The ionisation energy of 13 films with (11-20) faces is computed candidate by candidate at the HSE06@PBE level in GPAW until a value of 4.738 eV within 0.100 eV is obtained. Prior to these calculations, all structures were relaxed with r2SCAN.

For each candidate, the band gap obtained in earlier calculations is summarised in the table below.

```
candidate         crystal structure             film  band gap (eV)
AlIn2Sb3(11-20)                P3m1            4.5 Å            1.7
AlGaAsP(11-20)                 P3m1            3.9 Å            2.7
CsSbF6(11-20)                   R-3            3.8 Å            8.1
GaBN2(11-20)                   P3m1            8.6 Å            3.3
AlInSbP(11-20)                  R3m            8.5 Å            1.7
CdS(11-20)                 wurtzite            8.3 Å            2.7
AlInO3(11-20)                   R3c            5.2 Å            3.1
YTlS2(11-20)                   R-3m            4.0 Å            3.4
LiBC(11-20)                P6_3/mmc            6.9 Å            1.7
SiGe3(11-20)                    R3m  9.9 Å, H-capped            1.6
Zn2CdSeS2(11-20)               P3m1            3.9 Å            3.5
BaNa2S2(11-20)                P-3m1           11.4 Å            3.3
NaLaO2(11-20)                  R-3m            5.4 Å            3.1
```

Earlier results for films with (11-20) faces show that a larger band gap mostly goes with a higher ionisation energy, and this trend is used to guide the choice of candidates. BaNa2S2(11-20) is calculated first and gives 5.055 eV. The value exceeds the target, so a candidate with a smaller band gap is chosen. For AlInO3(11-20) (3.1 eV), 7.591 eV is obtained. Against the rule of thumb, AlInO3(11-20) gives a value further from the target. The band gap is therefore not the only relevant factor, and further candidates are examined. A smaller band gap is sought next because the value is too high, and SiGe3(11-20), with a band gap of 1.6 eV, gives 4.719 eV. This result is within the tolerance, so this crystal was identified as the one sought.